**Identifying, among sheets that contain gallium, a crystal with a specified minimum direct gap**

The search covers 8 sheets that contain gallium, of which one with a minimum direct gap of 2.520 eV, to within 0.040 eV, is required. Each candidate is calculated individually with rSCAN in GPAW. The candidates, together with their mean nearest-neighbour distances from earlier calculations, are listed below.

```
candidate  mean nearest-neighbour distance (Å)
GaInSeS                                  2.501
GaInSe2                                  2.561
GaTe                                     2.554
GaSe                                     2.453
GaInTe2                                  2.687
GaS                                      2.341
GaN                                      1.866
Ga2SeS                                   2.404
```

Earlier results for sheets that contain gallium show that those with a larger mean nearest-neighbour distance mostly have a smaller minimum direct gap, and this guides the choice of candidates. GaInSeS is calculated first and gives 1.798 eV. The result lies below the target. A candidate with a smaller mean nearest-neighbour distance is therefore selected, namely GaS, at 2.341 Å, and its calculation yields 3.114 eV. On a linear estimate, the target should be met at a mean nearest-neighbour distance near 2.413 Å. Ga2SeS, with a mean nearest-neighbour distance of 2.404 Å, is the nearest of the remaining crystals and gives 2.741 eV. A linear estimate from the last two results suggests a mean nearest-neighbour distance of roughly 2.441 Å. Among the candidates left, GaSe (2.453 Å) is nearest, and its calculation yields 2.525 eV. This crystal is therefore the one sought, and the search ends.